# Computational search for a given surface energy in films with (001) faces that contain aluminium

Among 11 films with (001) faces that contain aluminium, one with a surface energy of 1.073 J/m², within 0.030 J/m², is sought. The surface energy is calculated for one candidate at a time at the EAM level with LAMMPS.

The following table lists the candidates together with their mean nearest-neighbour distance, taken from earlier calculations.

\begin{tabular}{lrrr}
\hline
candidate & crystal structure & film & mean nearest-neighbour distance (Å) \\
\hline
Ti2AlCu(001) & P2\_1/m & 7.5 Å & 2.64 \\
Al2Cu(001) & Immm & 8.3 Å & 2.61 \\
Al4Ni3(001) & C2/m & 4.6 Å & 2.37 \\
Al3Ag(001) & C2/m & 5.0 Å & 2.63 \\
Al(001) & fcc & 22.1 Å & 2.84 \\
Al5Ag(001) & P2/m & 6.9 Å & 2.81 \\
AlAg8(001) & I4/mmm & 4.1 Å & 2.81 \\
Al2Cu2Pt(001) & C2/m & 17.8 Å & 2.60 \\
AlCu3(001) & Pmmn & 9.1 Å & 2.51 \\
TiAl2(001) & I4\_1/amd & 6.1 Å & 2.79 \\
Al5Cu(001) & P2/m & 13.3 Å & 2.64 \\
\hline
\end{tabular}

The choice of candidates is guided by earlier results for films with (001) faces that contain aluminium, in which those with a larger mean nearest-neighbour distance mostly show a lower surface energy.

The search begins with Ti2AlCu(001), for which a surface energy of 1.615 J/m² is calculated. The value exceeds the target, so a candidate with a larger mean nearest-neighbour distance is chosen. For Al(001) (2.84 Å), 1.002 J/m² is obtained. Since this result is too low, a crystal with a smaller mean nearest-neighbour distance is selected next: AlAg8(001), with 2.81 Å, which gives 1.015 J/m². The result lies below the target, and the next candidate is therefore TiAl2(001), whose mean nearest-neighbour distance is smaller at 2.79 Å. A value of 1.084 J/m² is obtained. This result is within the tolerance, so this crystal was identified as the one sought.